We look for the biaxial strain in the (0001) plane at which MgCdSiGeO6 (R3) has a minimum direct gap of 6.20 eV, within 0.05 eV, using PBE0@PBE calculations in GPAW. All structures were taken after a relaxation with r2SCAN. Calculations are available only at the following settings: -3, -1.5, 0, +1.5 and +3 %.

Starting at 0 %, the run gives 5.81 eV. The value is below the target, but the direction is not yet known, so we try +1.5 %. This gives 5.56 eV.

A straight line through the last two runs reaches the target at about -2.3 %. The nearest available setting is -3 %, which gives 6.17 eV. The result is close enough to the target of 6.20 eV, and the search stops here.